Which share of N replaced by C gives ZrHfN2 (P4/mmm) a density of 10.54 g/cm³, within 0.05 g/cm³? Runs with PBEsol in VASP settle it. The search is limited to 0, 25, 50, 75 and 100 %, as runs at other settings are not possible.

The search starts at 0 %, with a result of 10.69 g/cm³. Starting at the extreme setting left a value that is too high. Every remaining setting lies on one side. The next run uses 25 % and gives 10.44 g/cm³. No setting meets the target. 0 % and 25 % are neighbours, and the target lies between their results, but neither is within the tolerance. The closest is 25 %, with 10.44 g/cm³. A straight line between the two results reaches 10.54 g/cm³ at about 15 %.